At which share of Al replaced by Ga does the longitudinal speed of sound of Al4SbAs3 (Pmm2) reach 4.84 km/s, within 0.03 km/s? Calculations with PBEsol in VASP answer this. Runs are available only at 0, 25, 50 and 75 %.

The first run, at 50 %, gives 5.00 km/s. That is too high, and one run does not show which way to go, so a second run follows at 0 %. It gives 5.45 km/s. From a straight line through the last two runs, the estimate is 68 %. The run at 75 %, nearest to it, gives 4.83 km/s. That matches 4.84 km/s within tolerance, so the search stops here, after three runs.